Tuning the band gap of Sn (P6_3/mmc) by thickness of a hydrogen-capped film with (0001) faces

The question is at which thickness of a hydrogen-capped film with (0001) faces the band gap of Sn (P6_3/mmc) reaches 0.545 eV, within 0.040 eV. We answer it with r2SCAN calculations in VASP. For this question, the choice is limited to 3.8, 7.6, 15.1 and 22.7 Å, since those are the only settings at which runs are possible.

We start at 22.7 Å. This gives 0.000 eV.

Starting from an extreme setting, the first result was too low. Settings on that side are exhausted by definition, so we move inward to 7.6 Å. The result there is 0.525 eV. This falls inside the tolerance, so no further runs are needed. In total the search took two runs.